The aim here is a minimum direct gap of 3.25 eV for MgSiO3 (C2/m), to within 0.02 eV, by adjusting the thickness of a film with (100) faces. Each trial is a calculation with PBEsol in Quantum ESPRESSO 7.5. It helps to keep in mind that the calculations cover just 5.2, 10.3, 15.5 and 20.7 Å, and nothing beyond these settings.

The first run, at 5.2 Å, gives 3.00 eV. The first run already used a setting at one end of the available range, and its result came out too low. That leaves only settings on one side to try, so the next run uses 10.3 Å. It gives 3.24 eV. That result lies within the tolerance, and the search ends here, after two runs.